# Finding the biaxial strain in the (001) plane that gives NbCu3Se4 (P-43m) a chosen volume per atom

In this part I wanted to find out at which biaxial strain in the (001) plane the volume per atom of NbCu3Se4 (P-43m) reaches 22.84 Å³, within 0.08 Å³. To answer this I ran calculations with PET-MAD-S 1.6 in UPET. Only -4.5, -3, -1.5 and 0 % could be used as settings in my runs.

I began with a run at -3 %, which gave 21.71 Å³. Because stretching a crystal usually gives it more volume, and my value was too low, I tried -1.5 % next and obtained 22.24 Å³. From a linear estimate based on the last two runs, the target should be at about +0.2 %. I ran the closest available setting, 0 %, and got 22.79 Å³. That is close enough to the target of 22.84 Å³, and the search ended after three runs.